Screening sheets that contain antimony by ionisation energy

Target: an ionisation energy of 5.25 eV, within 0.02 eV, among 9 sheets that contain antimony. Candidates were calculated one by one with PBE in CP2K.

The table gives the mean nearest-neighbour distance of each candidate, taken from earlier calculations.

| candidate | mean nearest-neighbour distance (Å) |
|---|---|
| GeSnSb4Te8 | 3.043 |
| BiSb3Te4SeS | 2.989 |
| GeSnSb4Te4Se4 | 2.905 |
| BiSb3Te4S2 | 2.975 |
| BiSbTe2Se | 3.039 |
| Sb4Te3Se3 | 2.927 |
| Sb2O3 | 2.024 |
| Bi2Sb2Te2SeS3 | 2.788 |
| GeSnSb4Te2Se6 | 2.882 |

The choice is guided by earlier results for sheets that contain antimony: in these, a larger mean nearest-neighbour distance usually comes with a lower ionisation energy. Starting with GeSnSb4Te2Se6, we obtain 5.46 eV. The value is too high, so the next candidate, GeSnSb4Te8, has a larger mean nearest-neighbour distance (3.043 Å). It yields 4.82 eV. A linear estimate from the last two points suggests a mean nearest-neighbour distance near 2.935 Å. The closest remaining candidate is Sb4Te3Se3, at 2.927 Å, giving 5.24 eV. This meets the target of 5.25 eV, so it is the crystal in question.